Selecting from crystals that contain aluminium by minimum direct gap

We search 9 crystals that contain aluminium for a minimum direct gap of 0.98 eV within 0.09 eV, calculating each candidate separately with rVV10 in VASP. From earlier calculations, the formation energy of every candidate is known:

| candidate | structure | formation energy (eV/atom) |
|---|---|---|
| AlB5P6 | P-62m | 0.0340 |
| AlBP2 | P-6m2 | 0.3558 |
| AlBN2 | Cm | −0.8558 |
| AlSb | zinc blende | −0.1750 |
| AlB2N3 | Amm2 | −1.0133 |
| AlB5N6 | P-6m2 | −0.8251 |
| AlB2AsN2 | Cm | −0.4421 |
| AlB3N4 | C2/m | −1.0240 |
| AlGaIn2S4 | I-42m | −0.7980 |

Among crystals that contain aluminium, a higher formation energy mostly goes with a smaller minimum direct gap, according to earlier results. The search uses this to pick candidates.

The search begins with AlB5P6, which gives 0.68 eV.

Since the value is too low, we move to a lower formation energy and calculate AlSb (−0.1750 eV/atom), which yields 1.03 eV.

The result falls within the tolerance of the target, so this crystal is the one sought, found after two runs.